Target: a lattice parameter a of 5.17 Å (within 0.04 Å) for Al2O3 (R-3c). The share of Al replaced by In is varied and each setting is calculated with revPBE+D3(BJ) in SIESTA. The entries for this crystal cover 0, 25, 50, 75 and 100 % and no other settings.

A first calculation at 0 % yields 4.77 Å. A value below the target at the end of the range leaves only one direction open. The run with 25 % comes next and gives 4.99 Å. Drawing a straight line through the last two runs puts the target near 45 %. The closest available setting is 50 %, which gives 5.19 Å. With this run the target of 5.17 Å is reached within the tolerance, after three runs in all.